### Finding the biaxial strain in the (111) plane that gives Nb (bcc) a chosen density

Our task is to find the biaxial strain in the (111) plane at which Nb (bcc) has a density of 8.420 g/cm³, within 0.006 g/cm³. Calculations with PBE, run in VASP 6.6.1, will answer it. We can carry out runs at -2.4, -1.2, 0, +1.2 and +2.4 % and at no other settings.

The search opens with a run at +2.4 %, which gives 8.350 g/cm³. So far the value is too low. Physics gives a clear hint here: stretching a crystal usually lowers its density. Following that hint, we move to +1.2 % and obtain 8.403 g/cm³.

The last step went the right way but not far enough, so we go on to -1.2 %. This gives 8.451 g/cm³. A linear estimate from the last two runs puts the target near +0.4 %. The nearest setting we can use is 0 %, and it gives 8.420 g/cm³. That is close enough to the target of 8.420 g/cm³, so we stop.